**Finding a crystal with a given band gap among crystals that contain carbon**

Among 10 crystals that contain carbon, we looked for a band gap of 0.362 eV, within 0.040 eV. The band gap was computed with PBEsol+D3(BJ) in SIESTA for one candidate at a time. We took the structures from earlier relaxations with r2SCAN.

Below, the candidates are listed with their known mean atomic mass.

| candidate | structure | mean atomic mass (u) |
|---|---|---|
| Al3GaC3 | Pm | 26.67 |
| SnH5CI3N2 | Amm2 | 45.37 |
| Si7GeC8 | F-43m | 22.83 |
| Al3Ga5C6 | Pm | 35.83 |
| Ga4C3 | R-3m | 44.99 |
| Si7SnC8 | P3m1 | 25.71 |
| Si7SnC8 | F-43m | 25.71 |
| Al4C3 | R-3m | 20.57 |
| Si7GeC8 | R3m | 22.83 |
| Si7PbC8 | F-43m | 31.24 |

We guided the choice by a trend seen in earlier results for crystals that contain carbon. Those with a higher mean atomic mass mostly show a smaller band gap. Al4C3 was calculated first. It gives 1.204 eV. The result exceeds the target. Al3Ga5C6, with its higher mean atomic mass of 35.83 u, gives 0.564 eV. To lower the result, we chose Ga4C3, whose mean atomic mass is higher (44.99 u). This gives 0.146 eV. The search ends here with no result. The mean atomic mass sought lies between 35.83 u and 44.99 u, as follows from the computed values and the search rule. None of the uncomputed candidates falls in this window. The closest result remains that of Al3Ga5C6, at 0.564 eV, against a target of 0.362 eV.